A target longitudinal speed of sound among crystals of space group Cm

The question: which of 11 crystals of space group Cm has a longitudinal speed of sound of 3.55 km/s, within 0.20 km/s? The longitudinal speed of sound is calculated with PET-OMat-S in UPET, one candidate at a time. The following table lists the mean nearest-neighbour distance of the candidates. All values come from earlier calculations.

```
candidate   mean nearest-neighbour distance (Å)
WMo2C3                                     2.20
Ga4BiSbAsP                                 2.50
Mg3CdTe4                                   2.83
Si10GeSn                                   2.39
In3CuSn                                    3.00
CoPt3Si4                                   2.36
Fe3CoPt3                                   2.60
NaLiSi4N6                                  1.81
ZrHfSi3Ge                                  2.60
W3Si4Ge2                                   2.62
NiCu2Pt                                    2.57
```

The trend holds within crystals of space group Cm. Earlier results link a larger mean nearest-neighbour distance to a lower longitudinal speed of sound in most cases. So the mean nearest-neighbour distance guides the choice.

Starting with ZrHfSi3Ge, we obtain 5.58 km/s.

Above the target, so we move to a larger mean nearest-neighbour distance. Mg3CdTe4 (2.83 Å) yields 3.52 km/s.

The target was 3.55 km/s. This crystal meets it, so the search stops here.